### Setting the band gap of Cs2AgBiBr6 (Fm-3m) through the choice of pressure

Which pressure gives Cs2AgBiBr6 (Fm-3m) a band gap of 0.93 eV, within 0.01 eV? Runs with LDA in PySCF 2.15.1 settle it. Before the property calculations, each structure was relaxed with r2SCAN. You can run the calculation at 0, 1, 2 and 4 GPa, but at no other setting.

We start at 0 GPa and obtain 1.00 eV. Since the first run, at an extreme setting, came out too high, the search can only move in one direction. 2 GPa is next and yields 0.90 eV. The linear estimate from the last two runs is about 1.4 GPa, so the next run is at 1 GPa, the closest available setting: 0.95 eV. The search ends without a match. 1 GPa and 2 GPa are adjacent settings whose results bracket 0.93 eV, but neither is within the tolerance. Closest: 1 GPa, giving 0.95 eV. A straight line between the two reaches the target near 1.4 GPa.